Calculations at the r2SCAN level in VASP 6.6.1 are used here to find, one by one, which of 11 crystals that contain nickel has an effective hole mass of 2.3 mₑ, within 0.1 mₑ.

Listed here is band gap for the candidates, as found in earlier calculations.

| candidate | structure | band gap (eV) |
|---|---|---|
| CsNiF3 | cubic perovskite | 2.98 |
| Hf4NiPt3Ge4 | R3m | 0.89 |
| LuYNi2Sb2 | P-4m2 | 0.33 |
| Ti4NiPt3Ge4 | R3m | 0.92 |
| HfNiSn | half-Heusler | 0.48 |
| TiNiSi | half-Heusler | 0.86 |
| YNiSb | half-Heusler | 0.38 |
| La2CdNiO6 | R-3 | 1.50 |
| Ti2NiPtGe2 | P-4m2 | 0.42 |
| GeNi2O4 | spinel | 2.16 |
| HfNiGe | half-Heusler | 0.68 |

Among crystals that contain nickel, a larger band gap has mostly gone with a larger effective hole mass in earlier results, and the choice here follows this.

Starting with Ti4NiPt3Ge4, the calculation gives 0.7 mₑ.

The value lies below the target. A candidate with a larger band gap is needed. GeNi2O4, at 2.16 eV, gives 1.5 mₑ.

Since the result is too low, CsNiF3 is chosen next for its larger band gap of 2.98 eV, and it gives 4.9 mₑ.

Closest so far is GeNi2O4, at 1.5 mₑ. Based on the results and the search rule, the wanted band gap lies between 2.16 eV and 2.98 eV, but none of the candidates still untried falls there. The search is therefore closed without a match.